Goal: among 12 crystals of space group Pmm2 that contain ruthenium, find one whose maximum zone-centre phonon frequency without LO shift is 258.09 cm⁻¹, allowing 6.00 cm⁻¹ either way. We run PET-OMat-S in UPET 0.3.1 for one candidate at a time. For each candidate the mean atomic mass is already available:

<table>
<tr><th>candidate</th><th>mean atomic mass (u)</th></tr>
<tr><td>MnCo2Ni4Ru</td><td>63.6</td></tr>
<tr><td>NiCuIrRu</td><td>103.9</td></tr>
<tr><td>Co3Ni2Ru3</td><td>74.7</td></tr>
<tr><td>Al3Ni3Ru2</td><td>57.4</td></tr>
<tr><td>Ta2NbRuN4</td><td>76.5</td></tr>
<tr><td>Ru12WMo3</td><td>105.3</td></tr>
<tr><td>Al5Ni2IrRu</td><td>60.6</td></tr>
<tr><td>TiNi3Ru3W</td><td>88.9</td></tr>
<tr><td>CrRu6Mo</td><td>94.3</td></tr>
<tr><td>RuMoSiGe</td><td>74.4</td></tr>
<tr><td>Al4Ni2IrRu</td><td>64.8</td></tr>
<tr><td>Pd2PtRuSi8</td><td>61.1</td></tr>
</table>

Among crystals of space group Pmm2 that contain ruthenium, a higher mean atomic mass has mostly gone together with a lower maximum zone-centre phonon frequency without LO shift in earlier results, which helps guide the choice here.

Starting with Al5Ni2IrRu, we get 393.33 cm⁻¹. The result is above the target, so we move to a higher mean atomic mass and try Co3Ni2Ru3, at 74.7 u. It gives 254.96 cm⁻¹. This is close enough to the target of 258.09 cm⁻¹, so the search ends with this crystal after two runs.